# Searching point defects in crystals that contain rhodium for a target defect formation energy

Which of 12 point defects in crystals that contain rhodium has a defect formation energy of 3.20 eV, within 0.10 eV? We calculate the defect formation energy with PBE in the unnamed plane-wave code, one candidate after another. Earlier calculations give the maximum shift of a host atom of each candidate, as the following table lists.

| candidate | crystal structure | defect | max. shift of a host atom (Å) |
|---|---|---|---|
| RhIr3O8 | P2/m | N interstitial, cell of 25 atoms | 1.152 |
| LaLuRh6B4 | P6/mmm | B vacancy (site 2 of 2), cell of 35 atoms | 0.131 |
| Pd2Rh | CdI2 type | Pd vacancy, cell of 26 atoms | 0.068 |
| LaRh3B2 | P6/mmm | La vacancy, cell of 35 atoms | 0.483 |
| ZnRh2O4 | spinel | Rh-on-Zn antisite, cell of 56 atoms | 0.079 |
| Rh2O3 | R-3c | O vacancy, cell of 39 atoms | 0.112 |
| RhRu3 | P-6m2 | Rh-on-Ru antisite (next to 12 Ru), cell of 36 atoms | 0.012 |
| PtRh | P4/mmm | Pt vacancy, cell of 31 atoms | 0.074 |
| Na2LiRh3O6 | C2/m | Rh-on-Na antisite, cell of 36 atoms | 0.180 |
| LiRh2Si2 | P4/mbm | Rh vacancy, cell of 29 atoms | 0.086 |
| CaRh2 | cubic Laves | Rh-on-Ca antisite, cell of 24 atoms | 0.120 |
| Li2Ga4PtRh | R-3m | Li vacancy, cell of 31 atoms | 0.164 |

Among point defects in crystals that contain rhodium, a larger maximum shift of a host atom mostly goes with a higher defect formation energy, according to earlier results. The search uses this to pick the next candidate.

1. We begin with the Rh vacancy in LiRh2Si2, which gives 2.36 eV.
2. The result is too low. A larger maximum shift of a host atom points to the Rh-on-Na antisite in Na2LiRh3O6, with 0.180 Å, and the calculation gives 5.03 eV.
3. From a linear estimate through the last two results, the target lies at a maximum shift of a host atom of about 0.116 Å. The closest remaining crystal, the Rh-on-Ca antisite in CaRh2 (0.120 Å), gives 3.18 eV.

The result matches the target within the tolerance, which identifies this crystal as the one sought.